Which of the crystals of space group I-4m2 reaches the wanted elastic constant C33

We search 14 crystals of space group I-4m2 for an elastic constant C33 of 105 GPa within 10 GPa, running SevenNet-0 in SevenNet for one candidate after another.

The formation energy of each candidate is known from earlier calculations:

<table>
<tr><th>candidate</th><th>formation energy (eV/atom)</th></tr>
<tr><td>YTaSiGeO8</td><td>-2.653</td></tr>
<tr><td>HfTiSiGeO8</td><td>-2.682</td></tr>
<tr><td>GaIn4Bi3As2</td><td>-0.060</td></tr>
<tr><td>Zn4CdS5</td><td>-0.769</td></tr>
<tr><td>ZrVNiSi2</td><td>-0.669</td></tr>
<tr><td>Zn3Se2S</td><td>-0.745</td></tr>
<tr><td>GaIn4Sb3As2</td><td>-0.153</td></tr>
<tr><td>SrMnNiAs2</td><td>-0.633</td></tr>
<tr><td>Ga5AsP4</td><td>-0.409</td></tr>
<tr><td>Cd5TeSe2S2</td><td>-0.594</td></tr>
<tr><td>ZrVIrSi2</td><td>-0.780</td></tr>
<tr><td>AlGa2PN2</td><td>-0.507</td></tr>
<tr><td>In5As2P3</td><td>-0.218</td></tr>
<tr><td>Al2Ga3Sb2As3</td><td>-0.287</td></tr>
</table>

Previous results for crystals of space group I-4m2 show formation energy and elastic constant C33 moving in opposite directions in most cases, with a higher formation energy usually paired with a lower elastic constant C33. This guides the selection.

For GaIn4Bi3As2, the first candidate, the calculated elastic constant C33 is 55 GPa. The result is below the target. We move to a lower formation energy and try Ga5AsP4 (-0.409 eV/atom), which gives 104 GPa. This is the crystal the search was looking for.